The task: among 12 crystals that contain calcium, find a crystal with a band gap of 4.3 eV, within 0.2 eV. VASP 6.6.1 with PBEsol calculates one candidate after another. The following table shows the mean atomic mass, known in advance for every candidate.

| candidate | structure | mean atomic mass (u) |
|---|---|---|
| CaCdSi2O6 | C2/c | 30 |
| Ca2SiO4 | P-3m1 | 25 |
| CaZn5O6 | P3m1 | 39 |
| CaLiHfNbO6 | F-43m | 41 |
| Ca3LiRuO6 | R-3c | 29 |
| BaCaMg4Bi4 | P2/m | 111 |
| CaF2 | Pnma | 26 |
| Sr3CaZn2N4 | Amm2 | 49 |
| CaSnO2 | Pmma | 48 |
| Ca3Mn2O8 | R-3m | 28 |
| Ba3Ca | Cu3Au type | 113 |
| Ca2Ge | Pnma | 51 |

Earlier results for crystals that contain calcium show that those with a higher mean atomic mass mostly have a smaller band gap, and this guides the choice of the next candidate. We begin with Sr3CaZn2N4 and obtain 0.8 eV. Since the value is too low, we choose Ca2SiO4, with a lower mean atomic mass of 25 u. The calculation gives 4.2 eV. With this result, the search has found the crystal it needs.